Target: a change in volume per atom of 1.29 % within 0.07 %. Candidates: 9 yttrium-doped crystals that contain oxygen. Calculations: PBEsol, VASP 6.6.1, one at a time. Distance to the site's neighbours of the candidates, from earlier calculations:

```
candidate	crystal structure	defect	mean distance to neighbours (Å)
BaSnO3	cubic perovskite	Y-doped, cell of 35 atoms	2.770
Hf2SiSnO8	I-4m2	Y-doped, cell of 24 atoms	2.149
CdO	rock salt	Y-doped, cell of 32 atoms	2.293
ZnO	wurtzite	Y-doped, cell of 36 atoms	2.133
ScMnO3	P6_3cm	Y-doped, cell of 30 atoms	2.273
Ba3Hf2SnO9	P4/mmm	Y-doped, cell of 30 atoms	2.821
HfO2	P2_1/c	Y-doped, cell of 24 atoms	2.256
Mg3Zn5O8	P3m1	Y-doped, cell of 48 atoms	2.148
HfWO4	P4/mmm	Y-doped, cell of 24 atoms	2.287
```

The choice is guided by earlier results for yttrium-doped crystals that contain oxygen, in which those with a larger distance to the site's neighbours mostly have a smaller change in volume per atom. First, Y-doped Hf2SiSnO8. Result: 3.37 %. Since the last result is too high, the next candidate has a larger distance to the site's neighbours: Y-doped BaSnO3, at 2.770 Å, giving 1.16 %. The result falls short of the target. Next: Y-doped CdO, whose distance to the site's neighbours is smaller (2.293 Å). Result: 1.24 %. Y-doped CdO meets the target with 1.24 %, after three runs.